We want the biaxial strain in the (0001) plane that brings the in-plane stress of ZrN (NiAs type) to 9.506 GPa. A deviation of up to 2.000 GPa is accepted. The runs use PBEsol, in VASP. The available settings are -3, -1.5, +1.5 and +3 %. No others can be run.

The first run is at −1.5 %. It gives −9.067 GPa. The current value is too low. It is known that more stretching needs more tensile stress. This points towards +1.5 %, which gives 8.631 GPa. This is within the tolerance, so the search ends.